At which strain along [100] under uniaxial stress would the volume per atom of Sc2Ti2O7 (C2/m) come to 13.529 Å³, within 0.006 Å³? We answered this with MACE-MPA-0 runs in MACE. Only the settings -0.75, 0, +0.75 and +1.5 % were accessible to the calculations.

The search began at +1.5 %, with a result of 13.573 Å³. The result so far was too high. It is known that stretching a crystal usually gives it more volume, so +0.75 % was chosen next and gave 13.546 Å³. A straight line through the last two runs reached the target at about +0.28 %. The nearest available setting was 0 %, which gave 13.517 Å³. No available setting reached the target of 13.529 Å³ within the tolerance. It lay between the results for the neighbouring settings 0 % and +0.75 %, of which 0 % was closer at 13.517 Å³. Drawing a straight line between the two gave about +0.31 %.